We want the pressure that brings the lattice parameter c of CoWP (Pnma) to 6.7309 Å. A deviation of up to 0.0040 Å is accepted. The runs use PBE, in GPAW. Bear in mind that the runs are limited to 0, 3, 6 and 12 GPa.

Run one, at 0 GPa, returns 6.7544 Å. So far the value is too high. Since pressure usually shortens the lattice parameters, the search moves to 6 GPa. The result is 6.7125 Å.

From the last two runs, a linear estimate gives roughly 3.4 GPa. The closest setting we can use is 3 GPa. There the value is 6.7329 Å. This is within the tolerance, so the search ends.